The task is to find which of 10 crystals that contain boron has a maximum zone-centre phonon frequency without LO shift of 900.18 cm⁻¹, to within 30.00 cm⁻¹. The maximum zone-centre phonon frequency without LO shift is calculated for one candidate at a time with PET-OMat-S in UPET.

Values of mean nearest-neighbour distance from earlier calculations are available for all candidates and are given here.

| candidate | mean nearest-neighbour distance (Å) |
|---|---|
| MnCr2CoB2 (Cm) | 2.1356 |
| MoB2 (P6/mmm) | 1.9695 |
| LaYB8C4 (I4/mmm) | 1.7695 |
| MnCoNi2B2 (Fmm2) | 2.1295 |
| Y3Sc2BN6 (P2/m) | 2.1501 |
| FeWB8 (C2/m) | 1.8198 |
| AlBP2 (P-4m2) | 2.1260 |
| YInB2N4 (Cm) | 1.6819 |
| B3BiSbAs (P3m1) | 2.1953 |
| In4B4Sb5As3 (Pmm2) | 2.3911 |

Among crystals that contain boron, a larger mean nearest-neighbour distance has generally gone with a lower maximum zone-centre phonon frequency without LO shift in earlier results, and the search is steered accordingly.

The first candidate is MnCoNi2B2, with a maximum zone-centre phonon frequency without LO shift of 517.29 cm⁻¹. This is below the target, so a crystal with a smaller mean nearest-neighbour distance was chosen next: FeWB8, whose mean nearest-neighbour distance is 1.8198 Å. It gives 887.30 cm⁻¹. That matches the target of 900.18 cm⁻¹, so this is the crystal being looked for.